Our aim is a crystal with a volume per atom of 11.7 Å³, within 0.2 Å³, among 12 crystals that contain titanium. We calculate candidates one after the other with PBE in the unnamed plane-wave code. Each candidate comes with a known mean atomic mass, listed below.

```
candidate   structure  mean atomic mass (u)
Sr3HfTi2O9     P4/mmm                    45
TiNi2PtSi4         Pm                    59
HfTi5W2C8        C2/m                    55
Ti2Sn3O10     P-42_1m                    41
Hf2TiMo       Heusler                   125
Ti3InN4         Pm-3m                    39
TiNbMo2          C2/m                    83
TiBeCo2       Heusler                    44
TiNb3O8          Cmmm                    38
SrTi2PbO6      Pmn2_1                    49
Zr2TiPb3O9       Amm2                    66
Ti4Co7Ge6       Im-3m                    61
```

Among crystals that contain titanium, a higher mean atomic mass mostly goes with a larger volume per atom, according to earlier results. The search uses this to pick candidates.

The search begins with Ti4Co7Ge6. Its volume per atom is 13.2 Å³. We are above the target and move to a lower mean atomic mass: Sr3HfTi2O9, at 45 u, yields 13.0 Å³. Too high. We therefore turn to TiNb3O8, whose mean atomic mass is lower at 38 u, and obtain 11.7 Å³. The result identifies this crystal as the one sought, which completes the search.